# A search over biaxial strain in the (0001) plane for a target effective hole mass of AlBN2 (R3m)

This section searches for the biaxial strain in the (0001) plane that brings the effective hole mass of AlBN2 (R3m) to 0.939 mₑ, within 0.007 mₑ. All runs use LDA in VASP 6.6.1. We can only run the calculations at -1.5, 0, +1.5 and +3 %.

At 0 %, our first run yields 0.893 mₑ.

This is too low, and one run does not show which way to move, so we make a second run at +1.5 %. It gives 0.845 mₑ.

A straight line through the last two runs reaches the target at about −1.4 %. The nearest available setting is −1.5 %, which gives 0.939 mₑ.

This lies within the tolerance of the target, so the search ends after three runs.

To keep track of the steps, the table below sets out every run in the order in which it happens.

<table>
<tr><th>strain (%)</th><th>hole mass (mₑ)</th></tr>
<tr><td>0</td><td>0.893</td></tr>
<tr><td>1.5</td><td>0.845</td></tr>
<tr><td>−1.5</td><td>0.939</td></tr>
</table>